# A target elastic constant C13 among crystals that contain silicon

We seek a crystal with an elastic constant C13 of 104.9 GPa, within 4.0 GPa, among 10 crystals that contain silicon. Each candidate is calculated in turn with PET-OMAD-S, using UPET.

For each candidate, earlier calculations provide the formation energy. They are summarised below.

```json
[
  {"candidate": "HgSiN2 (R3m)", "formation energy (eV/atom)": 0.06},
  {"candidate": "Ag2HgSiTe4 (I-42m)", "formation energy (eV/atom)": -0.05},
  {"candidate": "Ta2Pt6Si (P-6)", "formation energy (eV/atom)": -0.56},
  {"candidate": "Ru4Si3Sn (R3)", "formation energy (eV/atom)": -0.48},
  {"candidate": "HfSiGe4N8 (R3m)", "formation energy (eV/atom)": -0.48},
  {"candidate": "TiSiSe (P4/nmm)", "formation energy (eV/atom)": -0.97},
  {"candidate": "Si9C (I-4m2)", "formation energy (eV/atom)": 0.14},
  {"candidate": "Zn4Si3GeN8 (P-4)", "formation energy (eV/atom)": -0.78},
  {"candidate": "VSi2 (I4/mmm)", "formation energy (eV/atom)": -0.54},
  {"candidate": "SrCu2Si2 (I4/mmm)", "formation energy (eV/atom)": -0.40}
]
```

For crystals that contain silicon, the elastic constant C13 has mostly decreased as the formation energy increased in earlier results. The choice of the next candidate follows this pattern.

First, Ta2Pt6Si is examined. Its elastic constant C13 is 177.4 GPa.

The target lies below this value. The next crystal should have a higher formation energy, and HgSiN2, at 0.06 eV/atom, is chosen. Its result is 105.5 GPa.

This crystal is therefore the one sought, and the search ends.